### The mean nearest-neighbour distance of Al4SbAs2P (Pm) as a function of strain along [001] under uniaxial stress

For Al4SbAs2P (Pm), we need the strain along [001] under uniaxial stress at which its mean nearest-neighbour distance comes to 2.4341 Å within 0.0006 Å. We find it with LDA runs in CP2K. Runs can only be done at 0, +0.8, +1.6 and +2.4 %.

Starting at 0 %, the calculation yields 2.4266 Å. It is known that stretching a crystal usually moves its atoms apart. As the current value is too low, the search moves to +1.6 % and obtains 2.4342 Å. Since this falls within the tolerance, no further run is needed. An interpolation between runs gives about +1.579 % for exactly 2.4341 Å.